This search varies the biaxial strain in the (0001) plane for Ti3Al3C5 (P6_3/mmc) until its volume per atom comes within 0.020 Å³ of 10.613 Å³. Each run uses PET-OMat-S in UPET 0.3.1. Runs are possible only at -1, 0, +1 and +2 %.

The first run, at +2 %, gives 11.088 Å³.

The current result is too high. It is known that stretching a crystal usually gives it more volume. This points to 0 %, which gives 10.771 Å³.

A straight line through the last two runs reaches the target near -1.0 %. The nearest available setting is -1 %, which gives 10.615 Å³.

The result is close enough to the target of 10.613 Å³. The search stops here.

The table below lists all runs in the order in which they were made.

| strain (%) | volume per atom (Å³) |
|---|---|
| 2 | 11.088 |
| 0 | 10.771 |
| -1 | 10.615 |